Take Mg3Sn5O8 (P4mm). Which share of Mg replaced by Zn gives it a formation energy of -1.627 eV/atom, to within 0.020 eV/atom? We'll find out by running rVV10 in the unnamed code. The choices are 0, 33.3, 66.7 and 100 %. Those are the only settings we can run.

Let's begin at 0 %. We get -1.800 eV/atom. Too low at the extreme setting. So we can drop that end and look only the other way. 66.7 % is next. The result is -1.476 eV/atom. Draw a straight line through the last two runs. It hits the target at about 36 %. The nearest setting we can use is 33.3 %. There we get -1.636 eV/atom. Close enough to -1.627 eV/atom. We can stop.